# Selecting a crystal by Debye temperature among crystals with the half-Heusler structure

Target: a Debye temperature of 154.5 K within 10.0 K. Candidates: 12 crystals with the half-Heusler structure. Calculations: PET-OMat-S, UPET, one at a time. Values of volume per atom from earlier calculations are as follows.

\begin{tabular}{lr}
\hline
candidate & volume per atom (Å³) \\
\hline
BaSrGe & 40.968 \\
VFeP & 12.625 \\
FeNiSb & 16.839 \\
TaTlPt & 21.052 \\
TaFeSb & 17.581 \\
HfNiGe & 16.656 \\
ZrNiGe & 16.926 \\
VFeSb & 16.155 \\
TiCoBi & 18.292 \\
TiNiGe & 15.124 \\
YbNiSb & 20.588 \\
TiNiSi & 14.454 \\
\hline
\end{tabular}

Among crystals with the half-Heusler structure, a larger volume per atom has mostly gone with a lower Debye temperature in earlier results. The choice of candidate follows this trend.

1. The first candidate is TiNiSi. Its Debye temperature: 566.8 K.
2. Too high, so a crystal with a larger volume per atom is next: BaSrGe, with volume per atom 40.968 Å³. It gives 152.3 K.

The target is 154.5 K, and this crystal meets it. Total: two runs.